**Search among crystals of two elements for a crystal with a specified bulk modulus**

We searched 14 crystals of two elements for a crystal whose bulk modulus equals 12 GPa to within 3 GPa, calculating one candidate at a time with PBE+D4 in VASP.

Values of the volume per atom from earlier calculations are given for all candidates in the table that follows.

| candidate | structure | volume per atom (Å³) |
|---|---|---|
| AlAs | wurtzite | 22.77 |
| InSb | wurtzite | 34.96 |
| AlP | zinc blende | 20.24 |
| CdO | zinc blende | 16.69 |
| CsI | rock salt | 57.67 |
| GaAs | zinc blende | 22.72 |
| GaAs | wurtzite | 22.71 |
| InP | zinc blende | 25.55 |
| GaP | zinc blende | 20.04 |
| InSb | zinc blende | 34.98 |
| MgBr2 | CdI2 type | 26.67 |
| GaAs | rock salt | 18.67 |
| InAs | wurtzite | 28.53 |
| MgI2 | CdI2 type | 33.67 |

The choice was guided by earlier results for crystals of two elements, in which a larger volume per atom mostly went with a lower bulk modulus. A first calculation for GaAs (rock salt) yielded a bulk modulus of 83 GPa. The value was above the target. A crystal with a larger volume per atom, InSb (wurtzite) at 34.96 Å³, was calculated next and yielded 42 GPa. The result was too high, so a crystal with a larger volume per atom was chosen next: InSb (zinc blende), with a volume per atom of 34.98 Å³. It gave 42 GPa. The next candidate, CsI, was chosen for its larger volume per atom of 57.67 Å³, because the previous value was too high. It gave 10 GPa. With this result, the crystal that was looked for had been found.